This part of the work searches over pressure for B2AsN (P-4m2) until its maximum zone-centre phonon frequency without LO shift matches 866.65 cm⁻¹ to within 2.00 cm⁻¹, using GFN1-xTB calculations in tblite. The available settings are 0, 2, 4 and 8 GPa, and nothing in between can be run.

First up is the run at 0 GPa, which gives 851.50 cm⁻¹.
A value that is too low from the very end of the range narrows things down to one side. Our next run therefore used 4 GPa, and it returned 866.29 cm⁻¹.
That is within the tolerance, so the search ends here after two runs.